The aim is to find, among 12 films that contain tantalum, one with a surface energy of 1.5 J/m² (tolerance 0.1 J/m²). Each candidate is calculated in turn with r2SCAN in the unnamed plane-wave code.

Below are the mean nearest-neighbour distances of the candidates, as found in earlier calculations.

\begin{tabular}{lrrr}
\hline
candidate & crystal structure & film & mean nearest-neighbour distance (Å) \\
\hline
Ta2N(11-20) & P-31m & 7.9 Å & 2.10 \\
Ta2O5(100) & Cmmm & 9.7 Å & 1.92 \\
Ta4NbC4(001) & I4/m & 4.4 Å & 2.15 \\
TaAl5Rh4(110) & P4/mmm & 6.2 Å & 2.55 \\
TaW(010) & P2/m & 11.3 Å & 2.72 \\
LaTaSiGeO8(100) & I-4m2 & 10.4 Å & 1.77 \\
TaNbC(11-20) & P3m1 & 9.3 Å & 2.13 \\
TiTaAlC(11-20) & P-3m1 & 4.6 Å & 2.23 \\
Ta3WMo2(010) & Amm2 & 8.0 Å & 2.59 \\
Sr2TaGaO6(100) & I4/m & 11.1 Å & 2.03 \\
TaInO4(001) & P2/c & 10.3 Å & 1.94 \\
ScHfTaO6(100) & P4\_2nm & 4.8 Å & 1.91 \\
\hline
\end{tabular}

Earlier results for films that contain tantalum show that those with a larger mean nearest-neighbour distance mostly have a higher surface energy, which guides the choice.

1. The search begins with TaAl5Rh4(110), at 2.1 J/m².
2. Since the value is too high, we pick TiTaAlC(11-20) with its smaller mean nearest-neighbour distance (2.23 Å) and obtain 2.7 J/m².
3. With TiTaAlC(11-20), the value went the wrong way, which shows that the mean nearest-neighbour distance is not the only factor. We go on. Since the value is too high, we pick ScHfTaO6(100) with its smaller mean nearest-neighbour distance (1.91 Å) and obtain 1.3 J/m².
4. A linear estimate from the last two results points to a mean nearest-neighbour distance near 1.96 Å, so we take TaInO4(001) (1.94 Å), the nearest remaining, and get 1.5 J/m².

The target, 1.5 J/m², is met within tolerance, so the search ends with this crystal after four runs.